Picking, from films that contain iron, a crystal with a chosen net spin moment per atom

The task is to find, among 14 films that contain iron, a crystal whose net spin moment per atom is 1.36 μB within 0.05 μB. Each candidate is computed in turn with LDA in VASP 6.6.1. Here are the candidates together with their mean nearest-neighbour distance, taken from earlier calculations.

```
candidate	crystal structure	film	mean nearest-neighbour distance (Å)
FeNi2Cu(001)	–	8 Å, Fe at the surface	2.3588
TiFe2Co3(110)	–	12 Å, Ti at the surface	2.3684
FeNi3(111)	Cu3Au type	6.0 Å	2.4107
FeNi(0001)	–	8 Å, Fe at the surface	2.4116
RbFeMo2O8(10-10)	P-3m1	4.9 Å	1.7804
Fe2CoNi2Pt(100)	–	12 Å, Pt at the surface	2.3999
Fe2Co3Pt(110)	–	12 Å, Pt at the surface	2.3650
FeCoNi(010)	Imm2	7.0 Å	2.3933
Cr3Fe2(100)	C2/m	5.7 Å	2.2371
Fe2Au3(111)	–	12 Å, Fe at the surface	2.6653
Fe2CoNiB2(110)	Fmm2	5.3 Å	2.0192
NaFeO2(11-20)	R-3m	8.6 Å	1.9542
Fe2Hg3Pd5(110)	–	11 Å, Fe at the surface	2.6601
FeCoRuSi(110)	F-43m	4.0 Å	2.3685
```

Since earlier results for films that contain iron show that a larger mean nearest-neighbour distance mostly comes with a larger net spin moment per atom, the mean nearest-neighbour distance serves as a guide.

1. The first candidate is RbFeMo2O8(10-10), whose net spin moment per atom comes out as 0.21 μB.
2. As the value falls short of the target, the next candidate should have a larger mean nearest-neighbour distance. This is FeNi(0001), at 2.4116 Å, which gives 1.38 μB.

This is the crystal we were looking for, so the search ends.